For SnSe2 (single layer), the biaxial strain in its plane is to be found at which the electron affinity comes to 5.036 eV ± 0.009 eV. Each setting is calculated with HSE06@PBE in GPAW 26.7.0. The structures used here had been relaxed beforehand with a different method, PBE. The possible settings for a run are limited to -1.2, 0, +1.2 and +2.4 %, so the answer has to be found among these values.

Starting at +2.4 %, the result is 5.226 eV. The value obtained at the extreme setting used first is too high. This leaves only the settings on one side to be examined, beginning with +1.2 %, for which the calculation gives 5.168 eV.

A straight line through the last two runs reaches the target at about -1.5 %. The nearest available setting is -1.2 %, which gives 5.038 eV. This value satisfies the tolerance, so the protocol stops at this point.